**Search for a given band gap among crystals that contain arsenic**

The search looked for a band gap of 0.955 eV, within 0.030 eV, among 10 crystals that contain arsenic. Each candidate was calculated in turn in PySCF at the LDA level. The crystal structures had been relaxed with HSE06 before these calculations.

For all candidates, the mean atomic mass was known beforehand:

| candidate | mean atomic mass (u) |
|---|---|
| CdSiAsP (Cc) | 61.60 |
| ZnSiAs2 (I-42d) | 60.83 |
| BAs (zinc blende) | 42.87 |
| Cd4Si3GeAs4P4 (P1) | 64.38 |
| Cd2SiGeAs2P2 (P1) | 67.17 |
| Mg3AsN (Pm-3m) | 32.37 |
| ZnCdSi2As4 (I-4) | 66.71 |
| AlInAs2 (P3m1) | 72.91 |
| CdSiAs2 (I-42d) | 72.58 |
| Cd4SiGe3As4P4 (P1) | 69.95 |

Earlier results for crystals that contain arsenic showed that those with a higher mean atomic mass mostly had a smaller band gap, and this guided the choice of candidates.

1. The calculation for Cd4Si3GeAs4P4, the starting candidate, gave 0.788 eV.
2. The result was too low, so a crystal with a lower mean atomic mass was taken next: ZnSiAs2, whose mean atomic mass is 60.83 u. It gave 0.973 eV.

With this result the crystal sought was found, and no further candidates were calculated.